The target is a uniaxial stress of 1.89 GPa for Ca3SbN (Pm-3m), within 0.20 GPa. To find the strain along [001] under uniaxial stress that gives it, runs with PET-OMAD-S in UPET were made. Calculations can only be run at -1.6, -0.8, +0.8 and +1.6 %.

With the first setting, -1.6 %, the value is -2.11 GPa.

So far the value is too low. Since more stretching needs more tensile stress, the next setting lies on the side that corrects this, and -0.8 % gives -1.02 GPa.

According to a straight line through the last two runs, about +1.34 % should meet the target. The run at +1.6 %, the closest setting, gives 1.87 GPa.

This meets the target: at +1.6 %, the value is 1.87 GPa, after three runs in total.